Which of these 11 crystals that contain silicon reaches a minimum direct gap of 4.374 eV, within 0.100 eV? Candidates are calculated singly with PBEsol+U in VASP. From earlier calculations, the candidates have the following values of mean nearest-neighbour distance.

```
candidate	structure	mean nearest-neighbour distance (Å)
ZnAu2SiSe2S2	C2	2.28
HfTiSi2O8	Immm	1.84
Zn2SiSnO6	R3	1.86
ZnSiN2	P3m1	1.77
TiSiO4	I-4m2	1.80
SiGeO4	F-43m	1.63
TiSiO4	F-43m	1.66
SiCO4	F-43m	1.41
ZnCu2SiSe2S2	C2	2.24
ZnSiAs2	I-42d	2.38
Si3GeO8	P2/m	1.79
```

Earlier results for crystals that contain silicon show mean nearest-neighbour distance and minimum direct gap mostly moving in opposite directions: a larger mean nearest-neighbour distance, a smaller minimum direct gap. The next candidate is chosen accordingly.

First, ZnCu2SiSe2S2. Its minimum direct gap comes out as 1.237 eV. This is too low, so a crystal with a smaller mean nearest-neighbour distance comes next: TiSiO4 (F-43m), with a mean nearest-neighbour distance of 1.66 Å. It gives 4.407 eV. This is the crystal sought, found after two runs.